**Finding the share of Sb replaced by As that gives Sb2Se3 (Pnma) a target lattice parameter b**

Using r2SCAN+D3(BJ) in VASP 6.6.1, we looked for the share of Sb replaced by As at which the lattice parameter b of Sb2Se3 (Pnma) equals 3.75 Å to within 0.01 Å. The settings open to us are 0, 37.5, 62.5, 75 and 100 %, and no runs are possible in between.

The search begins at 37.5 %, where the value is 3.88 Å. This is too high, and a single run does not tell us which way to go, so a second run is made at 0 %. It gives 3.99 Å. A linear estimate based on the last two runs suggests about 82 %, so the next run is at 75 %, which comes out at 3.78 Å. Since the last run approached the target without reaching it, we move on to 100 % and obtain 3.71 Å. No available setting gives a result within the tolerance. The target, 3.75 Å, falls between what 75 % and 100 % produce, and these two are neighbours in the range. Of them, 75 % comes closest at 3.78 Å. Interpolating linearly between the two results puts the target at roughly 86 %.